# Search among crystals that contain gallium for a target band gap

Which of 14 crystals that contain gallium has a band gap of 0.9 eV, within 0.1 eV? Band gap is calculated for one candidate at a time with HSE06 in the unnamed plane-wave code. Before the property calculations, each structure was relaxed with PBEsol. Known values of mean atomic mass for all candidates:

```
candidate           mean atomic mass (u)
Sc2GaInN4 (P2_1/m)                    41
Ga2SbAs (F-43m)                       84
AlGa2SbAs2 (P3m1)                     73
HfGaN2F (P-6m2)                       59
AlGa2SbP4 (P-4m2)                     52
Ga3InN4 (P3m1)                        48
YSc2Ga2N5 (I-4m2)                     39
Sc3GaN4 (C2/c)                        33
Y2ScGaN4 (R3m)                        44
Ga4InAs5 (R3m)                        77
YGaO3 (R32)                           41
GaIn4P5 (R3m)                         68
YAl6GaIn4N12 (P1)                     39
Y2Sc4AlGaN8 (Cmmm)                    35
```

In earlier results for crystals that contain gallium, mean atomic mass and band gap mostly move in opposite directions: a higher mean atomic mass means a smaller band gap. This informs which candidate is tried. The search starts with Sc2GaInN4, which gives 2.6 eV. The result exceeds the target. The next choice, HfGaN2F, has a higher mean atomic mass of 59 u and gives 2.9 eV. HfGaN2F does not follow the rule of thumb: its result lies further from the target. Mean atomic mass alone does not determine the outcome. Since the value is above the target, Ga2SbAs is chosen for its higher mean atomic mass (84 u). Result: 0.2 eV. Linear estimate from the last two results: mean atomic mass ≈ 78 u. Nearest remaining candidate: Ga4InAs5 (77 u), result 0.9 eV. The crystal sought has been found, after four runs.